## Screening crystals of two elements by their effective electron mass

The target is an effective electron mass of 0.255 mₑ, with a tolerance of 0.020 mₑ. There are 9 crystals of two elements to choose from. We calculate them one at a time, with LDA in Elk 10.4.9. The crystal structures were relaxed before these calculations. This was done with another method, PBEsol. The next table shows one known value per candidate. It is the band gap, taken from earlier calculations.

\begin{tabular}{lr}
\hline
candidate & band gap (eV) \\
\hline
AgCl (rock salt) & 0.614 \\
ZrO2 (P4\_2/nmc) & 3.943 \\
SiC (wurtzite) & 2.170 \\
CsBr (CsCl type) & 4.237 \\
BAs (zinc blende) & 1.135 \\
HfO2 (P4\_2/nmc) & 4.466 \\
AlAs (zinc blende) & 1.368 \\
GeC (zinc blende) & 1.589 \\
SiC (zinc blende) & 1.316 \\
\hline
\end{tabular}

For crystals of two elements, a larger band gap mostly goes with a larger effective electron mass. Earlier results show this. It helps us pick the next candidate.

First we calculate CsBr. The result is 0.288 mₑ. This result is too high. So we pick a crystal with a smaller band gap. We choose ZrO2, whose band gap is 3.943 eV. It gives 0.754 mₑ. Here the rule of thumb fails. ZrO2 moved us away from the target. The band gap does not explain everything. We continue. To bring the value down, we move to AgCl, which has a smaller band gap (0.614 eV). Its result is 0.247 mₑ. This is the crystal we were looking for. The search stops here.